Target: a band gap of 1.752 eV ± 0.010 eV for ZrPtSn2Se4S4 (single layer). Setting varied: strain along the line at right angles to a shortest lattice vector under uniaxial stress. Method: PBE0@PBE, run in GPAW. Before these calculations, each structure was relaxed with r2SCAN. Only the settings 0, +0.75, +1.5 and +3 % are available for runs.

The search starts at 0 %, which gives 1.815 eV. Since the first run sat at one end of the range and came out too high, only the settings on the opposite side are left. +0.75 % is next and gives 1.753 eV. The target 1.752 eV is met within the tolerance, and the search ends.